The question in this part is which of 9 crystals of space group P4mm has a formation energy of -0.71 eV/atom, within 0.09 eV/atom, where the formation energy is calculated for one candidate at a time with r2SCAN in VASP.

The mean atomic mass of every candidate is already known and is listed in the table below.

```
candidate   mean atomic mass (u)
CaTiPb2O6                     60
TiTaCoRu                      97
SrCaZr2O6                     41
BaSrTaSnO6                    62
NbW2Mo                       139
CaTaNO2                       53
Al3NiRhIr                     72
Al5CoNi3Cu                    43
TiTaNb2C4                     58
```

Previous results for crystals of space group P4mm reveal a tendency for a higher mean atomic mass to accompany a higher formation energy, and the candidates were chosen with this in mind.

The first calculation was done for CaTiPb2O6, and the result is -2.21 eV/atom.

The value is below the target, so the search moves to a candidate with a higher mean atomic mass. This is TiTaCoRu, whose mean atomic mass is 97 u, and it gives -0.48 eV/atom.

Since the result is too high, I chose a crystal with a lower mean atomic mass next, namely Al3NiRhIr (72 u), and it gives -0.97 eV/atom.

This brings the search to an end without a result. The computed values and the rule behind the search point to a mean atomic mass from 72 u to 97 u for the crystal we want, and the list of untried candidates contains nothing in that window. The closest we came was TiTaCoRu, at -0.48 eV/atom.